**Screening of crystals of four elements for mean nearest-neighbour distance**

This memo describes a search among 10 crystals of four elements for one with a mean nearest-neighbour distance of 2.164 Å, within 0.020 Å. Candidates are calculated one by one with PET-OMat-S in UPET.

For all candidates, the mean atomic mass is available in advance, as given in the following table.

```
candidate     structure  mean atomic mass (u)
Mg6CdFeO8        P4/mmm                 27.63
TiCoNi2Si4           Pm                 42.07
Sr2NbFeO6        P4/mmm                 42.00
Mg4ZnTe3S2          R3m                 60.95
Zn2SiGeN4          P2_1                 35.94
La2MnSnO6          C2/m                 54.75
La2Zn3Pd4Ge3     P6/mmm                 93.13
TiTaAl2C4          C2/m                 41.35
Co2PdPtGe2        P-6m2                 94.10
Sc2Co2SiSn         Fmm2                 59.10
```

Previous results for crystals of four elements suggest that a higher mean atomic mass is mostly accompanied by a larger mean nearest-neighbour distance. The next candidate is chosen on this basis.

For Sc2Co2SiSn, the first candidate, the calculated mean nearest-neighbour distance is 2.553 Å. Since the result exceeds the target, the next candidate should have a lower mean atomic mass. This is Mg6CdFeO8 (27.63 u), which gives 2.134 Å. From a straight line through the previous two results, the target should lie at a mean atomic mass of about 29.88 u. The nearest remaining crystal, Zn2SiGeN4 at 35.94 u, gives 1.857 Å. The value for Zn2SiGeN4 departs from the target in the direction opposite to that expected. Factors other than the mean atomic mass are therefore involved. The search is continued. With the result too low, a candidate with a higher mean atomic mass is selected, namely La2MnSnO6 at 54.75 u. It yields 2.147 Å. The search concludes with La2MnSnO6, whose value of 2.147 Å is within tolerance of the target of 2.164 Å.